Which of 13 crystals of space group R3m has a minimum direct gap of 3.821 eV, within a tolerance of 0.200 eV? To answer this, the minimum direct gap is computed for each candidate in turn with PBE0@PBE in GPAW 26.7.0. The calculations rest on crystal structures obtained beforehand by relaxation with PBE+D3(BJ). The candidates and their known values of the mean atomic mass are presented in the following table.

```
candidate  mean atomic mass (u)
InBiTeSe2                121.87
LiSbNF                    40.43
LiPO3                     17.18
AlBPN                     20.69
RbNaCl2O8                 25.61
NaLuH2F2                  39.66
Sb2TeSeS                  96.43
MoSeS                     68.99
CaMgPCl                   32.70
LiBiNF                    62.23
Mg2PCl                    28.76
MoSe2                     84.63
CdSnS2                    73.81
```

For crystals of space group R3m, the minimum direct gap has been found in most cases to decrease as the mean atomic mass increases, which informs the selection of the next candidate. The initial candidate, MoSeS, gives a value of 2.879 eV. This result is too low, so a crystal with a lower mean atomic mass is taken next: LiBiNF, whose mean atomic mass is 62.23 u. It gives 3.153 eV. The last two results, taken along a straight line, suggest a mean atomic mass near 45.75 u. Among those not yet calculated, LiSbNF comes closest at 40.43 u. Its result is 3.943 eV. The result matches the target of 3.821 eV, so this crystal is the one sought, found after three runs.